The question: which of 15 crystals that contain hafnium has a formation energy of -0.83 eV/atom, within 0.10 eV/atom? The formation energy is calculated with PBE in VASP, one candidate at a time.

Previous calculations already give one property for each candidate. That property is the volume per atom. The table shows it.

```
candidate,structure,volume per atom (Å³)
Hf2TiGeO8,P-4m2,10.786
ZrHfPdP,P2_1/m,18.052
KLaHf2O6,Amm2,14.102
Hf2TiSi3C6,P31m,12.746
HfTaSi,Amm2,17.574
Hf2TiVS8,Pm,22.357
Hf2SiSnO8,P2,11.137
Hf4Ni7Ge6,Im-3m,14.573
HfTaV2Si4,Pmmm,14.942
HfTiGe2O8,Cmmm,10.756
Zr3HfNb2Zn6,Cmm2,17.850
Hf2Ti3C2N3,Imm2,10.802
BaHfCCl,R3m,20.973
Ba2Mg3Hf2Co2,P2/m,25.189
Hf2TaNbC4,P4/mmm,11.827
```

Earlier results on crystals that contain hafnium help here. Where the volume per atom is larger, the formation energy is mostly higher. The next candidate is chosen on this basis. We calculate Hf2TiSi3C6 first. Its formation energy is -0.11 eV/atom. We are above the target. We pick a crystal with a smaller volume per atom. That is Hf2TiGeO8, with 10.786 Å³, and it gives -2.76 eV/atom. Drawing a straight line through the last two results gives about 12.213 Å³ for the volume per atom. Of those left, Hf2TaNbC4 (11.827 Å³) is nearest: -0.83 eV/atom. This is the crystal we wanted. No further candidates are needed.